## A search for a given work function among films with (0001) faces

The goal is a work function of 3.542 eV, within 0.070 eV. There are 14 films with (0001) faces to choose from, and each is calculated with PBE in SIESTA 5.4.2 only when needed. For each candidate, the mean nearest-neighbour distance was obtained in earlier calculations. The values are collected here.

| candidate | crystal structure | film | mean nearest-neighbour distance (Å) |
|---|---|---|---|
| TiNb(0001) | – | 9 Å, Nb at the surface | 2.9130 |
| CuAu2(0001) | P-3m1 | 6.7 Å | 2.6907 |
| Al(0001) | P6_3/mmc | 4.6 Å | 2.8442 |
| Ga3Pt2(0001) | – | 10 Å, Ga at the surface | 2.5972 |
| Ga2Pt2Ge(0001) | – | 10 Å, Ge at the surface | 2.6196 |
| Sc2S2O(0001) | – | 7 Å, S at the surface | 2.3319 |
| TiTa(0001) | – | 9 Å, Ta at the surface | 2.8773 |
| Ga2InPt2(0001) | – | 10 Å, In at the surface | 2.6161 |
| MgTl2(0001) | – | 7 Å, Tl at the surface | 2.9604 |
| Mg15Zn2Ag3(0001) | – | 12 Å, Zn at the surface | 3.0068 |
| Mg3Ag(0001) | – | 12 Å, Ag at the surface | 2.9869 |
| Re(0001) | P6_3/mmc | 6.7 Å | 2.7026 |
| Ti(0001) | – | 9 Å, Ti at the surface | 2.7482 |
| AgAu(0001) | – | 10 Å, Au at the surface | 2.8649 |

The choice is guided by earlier results for films with (0001) faces, where a smaller work function is mostly found together with a larger mean nearest-neighbour distance.

The first candidate is Re(0001), with a work function of 4.875 eV.

That is too high, so the next candidate should have a larger mean nearest-neighbour distance: Mg15Zn2Ag3(0001), with 3.0068 Å. It gives 3.402 eV.

The last two results, joined by a straight line, point to a mean nearest-neighbour distance of about 2.9779 Å. Of those left, Mg3Ag(0001) with 2.9869 Å is nearest. It yields 3.520 eV.

That is close enough to 3.542 eV: Mg3Ag(0001) gives 3.520 eV, and three runs were needed.